MS2 calculations in VASP 6.6.1 are used to find the strain along [010] under uniaxial stress at which the minimum direct gap of InBrO (Pmmn) equals 2.493 eV to within 0.010 eV. All calculations start from structures previously relaxed with PBE+D3(BJ). Runs are available at 0, +1.5, +3 and +4.5 % and at no other settings.

Starting at 0 %, we get a result of 2.566 eV. With the first run at a limit of the range and its value too high, the remaining choices all lie on one side. The run at +1.5 % yields 2.499 eV. This is within the tolerance, so the search is complete.